For InBN2 (P-4m2), the biaxial strain in the (001) plane is to be found at which the band gap comes to 0.788 eV ± 0.006 eV. Each setting is calculated with PBE in FLEUR MaX-R8.1. The geometries come from a prior relaxation with PBEsol, a method other than the one used for the properties. Within this protocol, a run can be made at each of -3, -2, -1 and 0 %, and at no setting outside this list.

At 0 %, the starting point, the calculation gives 0.818 eV. The value obtained at the extreme setting used first is too high. This leaves only the settings on one side to be examined, beginning with -1 %, for which the calculation gives 0.786 eV. The result lies close enough to the target of 0.788 eV, and the search stops after two runs.